Choosing the pressure that gives La2O3 (P-3m1) a wanted lattice parameter c

The question here is at which pressure the lattice parameter c of La2O3 (P-3m1) reaches 5.82 Å, within 0.01 Å, and we answer it with LDA calculations in VASP. Now, runs can be done at 0, 2, 4, 6 and 8 GPa, but not at any other setting.

The first run is at 0 GPa, and it comes out at 5.95 Å.

What we have so far is too high. Physics helps here: pressure usually shortens the lattice parameters. Following that, the next setting is 4 GPa, and it gives 5.82 Å.

So we have hit the target of 5.82 Å within the tolerance, and it took two runs in total.